For CdSe (zinc blende), the question is which pressure gives a change in volume per atom of -3.384 %, within 0.200 %. Calculations with PBEsol, run in Quantum ESPRESSO, are used to answer it. For this question, results exist at 1, 2, 3 and 4 GPa only.

The search starts at 3 GPa, and the value there is -4.971 %. Too low so far. A second point is needed to see the direction, and the run at 4 GPa gives -6.357 %. A linear estimate from the last two results puts the target near 1.9 GPa. We run the closest available setting, 2 GPa, and obtain -3.457 %. The value is within the tolerance, which completes the search after three runs.